### Which biaxial strain in its plane sets the mean nearest-neighbour distance of MoTeS (single layer) to a given value

Target: mean nearest-neighbour distance of MoTeS (single layer) equal to 2.540 Å within 0.002 Å, varying biaxial strain in its plane. Method PET-MAD-S 1.6, code UPET 0.3.1. Only -1.5, 0, +1.5 and +3 % can be run, and nothing in between.

I began at -1.5 % and got 2.515 Å.
Current result: too low. Stretching a crystal usually moves its atoms apart, so the correction points one way, and 0 % is the next run. It gives 2.527 Å.
The last two runs, joined by a straight line, reach the target at roughly +1.6 %. At +1.5 %, the nearest possible setting, the result is 2.539 Å.
That is within the tolerance of the target, so the search stops here after three runs.